The objective was a change in volume per atom of 1.09 %, within 0.05 %, from one of 9 point defects in crystals that contain gallium. Candidates were calculated one after another in tblite 0.8.0 with GFN1-xTB. From earlier calculations, the distance to the site's neighbours was available for every candidate:

| candidate | crystal structure | defect | mean distance to neighbours (Å) |
|---|---|---|---|
| GaIn3P4 | R3m | Pb-doped, cell of 32 atoms | 2.6247 |
| AlGaIn4P6 | P3m1 | Se-doped, cell of 36 atoms | 2.5868 |
| AlGa2InP4 | P-42m | Si-doped, cell of 32 atoms | 2.2802 |
| AlGaAsP | Pmm2 | 12.5% Zn | 2.5425 |
| Al2Ga4As5N | Pm | Hg-doped, cell of 24 atoms | 2.6109 |
| AlGa2In2P5 | Cm | Se-doped, cell of 30 atoms | 2.5458 |
| Al2Ga2SbAs3 | Pmm2 | Se-doped, cell of 32 atoms | 2.5276 |
| Ga8As7P | Pm | 6.25% Sn | 2.6665 |
| Ga3As2P | P3m1 | 25% Bi, +0.5% biaxial strain in the (0001) plane | 2.7179 |

The choice was guided by earlier results for point defects in crystals that contain gallium, among which a larger distance to the site's neighbours mostly went with a larger change in volume per atom.

1. A first calculation for Pb-doped GaIn3P4 returned 1.28 %.
2. With the result too high, the search moved to a smaller distance to the site's neighbours: Hg-doped Al2Ga4As5N (2.6109 Å), which gave 1.37 %.
3. Hg-doped Al2Ga4As5N did not follow the rule of thumb: its result moved away from the target. The distance to the site's neighbours alone was therefore not decisive, and further candidates were calculated. Since the value exceeded the target, Se-doped AlGaIn4P6 was chosen for its smaller distance to the site's neighbours of 2.5868 Å. The result was 1.09 %.

The result met the target of 1.09 % within the tolerance, so this was the crystal being sought.